Here we search for the biaxial strain in its plane that brings the maximum zone-centre phonon frequency without LO shift of WSeS (single layer) to 403.8 cm⁻¹, to within 0.6 cm⁻¹. Each trial is a calculation with PET-OMat-S in UPET. Only -2, -1, 0, +1 and +2 % are available as settings for the runs, and any answer must be chosen from among them.

Our first calculation, at -1 %, yields 413.1 cm⁻¹. So far the result is too high. With only one point we do not know which way the setting should move, so a second run at +1 % follows, giving 407.1 cm⁻¹. A linear estimate from the last two runs points to roughly +2.1 %. The nearest setting we can use is +2 %, which gives 403.6 cm⁻¹. This is close enough to 403.8 cm⁻¹ to count as a match, so no further runs are needed. In total we made three runs.